The aim of this search is a minimum direct gap of 2.976 eV within 0.100 eV among 14 crystals of three elements. The minimum direct gap of each candidate was calculated individually with LDA in GPAW. Before these calculations, I relaxed all structures with PBEsol. The table below gives the known mean atomic mass for every candidate.

```
candidate                   mean atomic mass (u)
AlC2N (P222_1)                              16.3
Zn3BeS4 (P3m1)                              41.7
SiC5N8 (I-4)                                14.3
Ga2SnO4 (Ama2)                              46.0
NaBiO3 (R-3)                                56.0
InAlN2 (I-42d)                              42.5
ScAl3N4 (Cm)                                22.7
Ga7As3P4 (R3)                               59.8
YAl3N4 (Cm)                                 28.2
Ca3PCl3 (Pm-3m)                             36.8
TiGe3O8 (C2/m)                              32.8
RbPbBr3 (cubic perovskite)                 106.5
Ge2SnTe3 (P-3m1)                           107.8
LiRhO2 (R-3m)                               35.5
```

For crystals of three elements, earlier calculations show that the minimum direct gap mostly falls as the mean atomic mass rises: a higher mean atomic mass usually comes with a smaller minimum direct gap. This guided my choice.

The first candidate is ScAl3N4, whose minimum direct gap comes out as 3.822 eV. The value is above the target. Moving to a higher mean atomic mass, I calculated Ga2SnO4, whose mean atomic mass is 46.0 u, and found 3.005 eV. That is within the tolerance of the target, and I stopped the search at this crystal.